Target minimum direct gap among crystals that contain magnesium

Task: find which of 12 crystals that contain magnesium has a minimum direct gap of 4.53 eV within 0.20 eV, calculating the minimum direct gap with r2SCAN in VASP for one candidate at a time. Earlier calculations give the mean nearest-neighbour distance of each candidate:

```
candidate   structure  mean nearest-neighbour distance (Å)
MgCd2HgTe4         Cm                                 2.82
Mg4HfTiO8      P222_1                                 1.97
MgZn2N2         P-3m1                                 2.08
MgAl4CdO8       F-43m                                 1.94
MgSn2Se2S       P-3m1                                 2.84
Mg2SiO4         I-42d                                 1.73
Mg3ZnS4        P4/mmm                                 2.56
Mg5ZnO6          P2/m                                 2.09
MgCd5SeS5          Cm                                 2.52
MgZn3Cd4O8         Pm                                 2.03
Mg2ZnCdO4          Pm                                 1.99
Mg6TeSe3S2       P3m1                                 2.53
```

The choice is guided by earlier results for crystals that contain magnesium: a larger mean nearest-neighbour distance mostly means a smaller minimum direct gap. MgCd5SeS5 comes first and yields 1.74 eV. Too low. Next is MgAl4CdO8, whose mean nearest-neighbour distance is smaller (1.94 Å). Result: 4.33 eV. This matches 4.53 eV within the tolerance, so this crystal is the one looked for.